## Finding a target volume per atom among crystals of four elements

The question here is which of 12 crystals of four elements reaches a volume per atom of 22.79 Å³, within 0.70 Å³. Candidates are calculated one after the other with r2SCAN, using the unnamed plane-wave code.

Each candidate's mean atomic mass was available from the start and is listed below.

| candidate | mean atomic mass (u) |
|---|---|
| TiVCN (P4mm) | 31.21 |
| TiTaRhRu (P4mm) | 108.20 |
| Li2La2Si3O10 (I4/mmm) | 31.53 |
| Zr2HfTiO8 (Amm2) | 44.73 |
| PdPt3Te5Se3 (R3) | 130.55 |
| HfTiGa2As2 (C2) | 85.94 |
| TiTaNb2C4 (P3m1) | 57.83 |
| Cs2AgPBr6 (P4/mmm) | 88.41 |
| Na2LiBi3S6 (C2/m) | 72.68 |
| Sr6GaBiO2 (P4/mmm) | 83.64 |
| Mn2CoNi12Pt (I4/mmm) | 66.76 |
| BaHfV2O7 (Imma) | 48.15 |

For crystals of four elements, the mean atomic mass and the volume per atom have mostly risen together in earlier results. Those with a higher mean atomic mass tend to have a larger volume per atom, and this guides the choice.

Cs2AgPBr6 is calculated first, with a result of 31.94 Å³. That is above the target. The next candidate therefore has a lower mean atomic mass: BaHfV2O7, at 48.15 u, which gives 12.16 Å³. By a linear estimate from the last two results, the target corresponds to a mean atomic mass near 69.79 u. The closest remaining candidate is Na2LiBi3S6 (72.68 u), which yields 23.15 Å³. This crystal fits the search, and no further candidates are needed.